On the strain along [0001] under uniaxial stress needed for a given transverse strain in Tl (hcp)

To find the strain along [0001] under uniaxial stress that brings the transverse strain of Tl (hcp) to -0.285 % within 0.030 %, runs with revPBE in GPAW are made at several settings. Runs could be performed at -1, -0.5, +0.5 and +1 % and at no other settings.

To begin with, a run at -1 % gives 0.278 %.

The value so far was too high. Since a crystal that is stretched in one direction usually shrinks across it, the next run moved to -0.5 %, which gave 0.139 %.

Drawing a straight line through the last two results puts the target near +1.03 %, so the next run is at +1 %, the closest setting available. It gives -0.274 %.

That result is within the tolerance, and no further runs were needed.

Listed below, in order of execution, are all the runs discussed so far.

```
strain (%)  transverse strain (%)
-1                          0.278
-0.5                        0.139
1                          -0.274
```